Using PET-MAD-S 1.6 in UPET 0.3.1, we search for the biaxial strain in the (10-10) plane at which the mean nearest-neighbour distance of ZrNb5N6 (R32) equals 2.2059 Å within 0.0020 Å. Calculations can be run at 0, +1.5, +3 and +4.5 % and at no other settings.

The first run, at +4.5 %, gives 2.2400 Å. So far the result is too high, and stretching a crystal usually moves its atoms apart. The search therefore moves to +3 %, giving 2.2321 Å. The change went the right way but not far enough. Moving on to +1.5 % gives 2.2213 Å. A linear estimate from the last two runs puts the target near -0.6 %. We run at 0 %, the closest available setting, and get 2.2071 Å. That lies within tolerance of the target of 2.2059 Å. The search ends after four runs.

The runs described above are collected below in the order they were carried out.

| strain (%) | mean nearest-neighbour distance (Å) |
|---|---|
| 4.5 | 2.2400 |
| 3 | 2.2321 |
| 1.5 | 2.2213 |
| 0 | 2.2071 |